## Transverse speed of sound of crystals of four elements: search for a set value

Question: which of the 14 crystals of four elements has a transverse speed of sound of 4.51 km/s, within 0.10 km/s? The transverse speed of sound is calculated with r2SCAN+D3(BJ) in the unnamed code, one candidate at a time. For each candidate, the volume per atom is already available from earlier calculations:

| candidate | volume per atom (Å³) |
|---|---|
| AlInAsP (P3m1) | 23.9 |
| SiGeSn2O8 (P2/m) | 10.2 |
| YSc2GaN4 (I4/mmm) | 11.7 |
| Al3Ga2InP6 (P31m) | 21.0 |
| Al2Ga3InN6 (C2/m) | 9.5 |
| TiNbPC (P4/mmm) | 13.1 |
| YScGaN3 (P3m1) | 11.6 |
| ZnHgSeS (R3m) | 23.8 |
| Sc3GaIn2N6 (R3) | 14.0 |
| ScInCu2O4 (P-3m1) | 13.0 |
| In6Sb2As3P (P31m) | 29.6 |
| Ba2TiSiO6 (Fm-3m) | 11.6 |
| ZrHf2Te2S4 (C2/m) | 26.2 |
| GaInCu2O4 (P-3m1) | 12.1 |

The choice is guided by earlier results for crystals of four elements, in which those with a larger volume per atom mostly have a lower transverse speed of sound. Run 1, YScGaN3: 3.88 km/s. Below the target, so the choice moves to a smaller volume per atom. Al2Ga3InN6 (9.5 Å³) gives 4.74 km/s. Estimate (straight line, last two results): volume per atom of 10.1 Å³. Remaining candidate closest to it: SiGeSn2O8, 10.2 Å³. Result: 4.51 km/s. The result matches the target 4.51 km/s, so this is the crystal looked for. The search stops after three runs.